**Films with (10-10) faces selected by ionisation energy**

This section identifies which of 10 films with (10-10) faces has an ionisation energy of 3.741 eV, within 0.200 eV. The ionisation energy is calculated for one candidate at a time with r2SCAN in VASP. A relaxation with PBEsol preceded these calculations and supplied the crystal structures. Values of band gap for the candidates, obtained in earlier calculations, are collected in the table below.

```
candidate        crystal structure                     film  band gap (eV)
Sc5AlN6(10-10)                P31m                    5.4 Å            1.2
K2Sn2AsP(10-10)                  –    7 Å, P at the surface            0.5
MgO(10-10)                wurtzite                   17.2 Å            3.5
SiO2(10-10)                 P3_221                   11.4 Å            3.2
GaN(10-10)                wurtzite                    5.5 Å            2.3
CdTe(10-10)               wurtzite                   15.9 Å            1.6
Sc2InN3(10-10)               P-3m1                   11.2 Å            0.4
SiC(10-10)                wurtzite         13.3 Å, H-capped            3.0
BaCl2(10-10)                     –  14 Å, Cl at the surface            5.2
BN(10-10)                 wurtzite                    8.8 Å            4.3
```

Earlier calculations on films with (10-10) faces indicate that band gap and ionisation energy mostly rise together: a larger band gap usually accompanies a higher ionisation energy. The candidates are chosen accordingly.

For the first candidate, BaCl2(10-10), the calculation gives 7.181 eV.

This is too high, so a crystal with a smaller band gap is taken next: CdTe(10-10), whose band gap is 1.6 eV. It gives 5.503 eV.

Since the result is too high, Sc2InN3(10-10) is chosen next for its smaller band gap (0.4 eV). Its calculation yields 3.705 eV.

This crystal thus meets the target of 3.741 eV within the tolerance and ends the search after three runs.